Here the strain along [0001] under uniaxial stress serves as the setting to be tuned. The goal is a mean nearest-neighbour distance of 2.6414 Å for In2SbP (R3m), within 0.0008 Å, as calculated with vdW-DF-cx in SIESTA 5.4.2. The calculations are available only at the following settings: -1.5, -0.75, 0, +0.75 and +1.5 %.

A first calculation is made at -0.75 %. It yields 2.6389 Å.

The value obtained so far was too low. It is known that stretching a crystal usually moves its atoms apart. The next run therefore used +0.75 %, on the side this points to. It gave 2.6476 Å.

Drawing a straight line through the last two points places the target near -0.32 %. At 0 %, the nearest setting, the result is 2.6431 Å.

The settings -0.75 % and 0 % are adjacent in the available range. The target, 2.6414 Å, falls between their results. Neither result is within the tolerance, so no setting meets the target. The nearest result comes from 0 % and is 2.6431 Å. Linear interpolation between the two places the target at about -0.30 %.